The biaxial strain in the (0001) plane is sought at which MoS2 (P6_3/mmc) has a minimum direct gap of 1.854 eV, within 0.020 eV, using calculations with LDA in CP2K 2026.2. Runs could be performed at -3, -2, -1 and 0 % and at no other settings.

Starting at 0 %, the result is 1.776 eV. The value from the first run, made at an extreme setting, lies below the target. With the search thus confined to one side, -2 % follows and gives 2.025 eV. By a linear estimate from the last two runs, the target lies at about -0.6 %. The nearest setting, -1 %, yields 1.897 eV. Neither -1 % nor 0 %, adjacent among the available settings, gives a result within the tolerance, although the target of 1.854 eV lies between them. The better of the two is -1 %, with 1.897 eV. A straight line through both results meets the target at roughly -0.6 %.

Each run described above appears in the table below, in the order carried out.

```
strain (%)  minimum direct gap (eV)
0                             1.776
-2                            2.025
-1                            1.897
```